The aim is to find the pressure at which HgI (I4/mmm) has a volume per atom of 35.759 Å³ (tolerance 0.200 Å³). Calculations were run with HSE06+D3 in VASP. The available settings are limited to 0, 0.5, 1 and 2 GPa.

The search begins at 0 GPa, which yields 37.215 Å³.
It is known that pressure lowers the volume per atom. As the value at this point was too high, 1 GPa was chosen next and returned 34.508 Å³.
The last two runs, joined by a straight line, point to about 0.54 GPa. Taking the nearest available setting, 0.5 GPa, gives 35.681 Å³.
As this is close enough to the target of 35.759 Å³, no further runs were needed.